Which biaxial strain in the (001) plane gives ZrHf4N5 (I4/mmm) the wanted strain normal to the plane

The aim is the biaxial strain in the (001) plane at which the strain normal to the plane of ZrHf4N5 (I4/mmm) comes to -0.437 %, within 0.090 %. The runs use r2SCAN in VASP. Only the settings -2, -1, +1 and +2 % can be computed.

Starting at -1 %, the value is 0.451 %. The value so far is too high. Since a crystal that is stretched in a plane usually gets thinner across it, the next run uses +2 %, which gives -0.914 %. The linear estimate from the last two runs is about +1.0 %. The closest setting available is +1 %, which gives -0.491 %. This matches the target within the tolerance. The search ends here, after three runs.